**A search among crystals of three elements for a chosen band gap**

My question here is which of 11 crystals of three elements reaches a band gap of 1.540 eV, with a tolerance of 0.070 eV. I answered it by calculating candidates one after another with LDA (VWN) in FLEUR MaX-R8.1. I did not relax the structures with the method used for the properties but beforehand, with HSE06. The table below gives the mean atomic mass of every candidate, which was known before the search began.

```
candidate                  mean atomic mass (u)
KNbO3 (P4mm)                              36.00
Sc3GaN4 (P-43m)                           32.58
AgInTe2 (I-42d)                          119.47
SrTiO3 (cubic perovskite)                 36.70
NaTaO3 (cubic perovskite)                 50.39
Ba3Se2S (Immm)                           100.33
YInS2 (R3m)                               66.96
SrSnO3 (Imma)                             50.87
TaAgO3 (cubic perovskite)                 67.36
InAuO2 (P6_3/mmc)                         85.95
Bi2SO2 (Pnnm)                             96.40
```

My choice is guided by earlier results for crystals of three elements, in which those with a higher mean atomic mass mostly show a smaller band gap. I began with Bi2SO2, for which the band gap comes out as 0.833 eV. Too low. The next choice is therefore TaAgO3, with a lower mean atomic mass of 67.36 u. Its result is 1.530 eV. That matches the target of 1.540 eV, and the search among the crystals is complete.